We search 10 crystals of space group I4/mmm for one with a density of 4.272 g/cm³, within 0.400 g/cm³. Each candidate is calculated in turn with PBE in VASP.

The mean atomic mass is already known for every candidate and is listed below.

```
candidate  mean atomic mass (u)
SbO6                       31.1
TlSn2                     147.3
Ta4W                      181.5
ZrTl2F                    129.7
ZrB3                       30.9
LuRu2Si2                   86.7
Sc2As3Se3                  68.9
Zr3Ti                      80.4
Pt2S                      140.7
Al4RuGe                    46.9
```

Earlier results for crystals of space group I4/mmm show that those with a higher mean atomic mass mostly have a higher density. This guides the choice of candidates.

The search begins with LuRu2Si2. Its calculated density is 8.779 g/cm³.

Since the value is too high, we move to SbO6, which has a lower mean atomic mass (31.1 u). The result is 3.658 g/cm³.

Since the value is too low, we move to Sc2As3Se3, which has a higher mean atomic mass (68.9 u). The result is 5.197 g/cm³.

A linear estimate from the last two results places the target near a mean atomic mass of 46.2 u. The closest remaining candidate is Al4RuGe, with 46.9 u. It gives 4.331 g/cm³.

The search ends here, since this crystal is the one sought.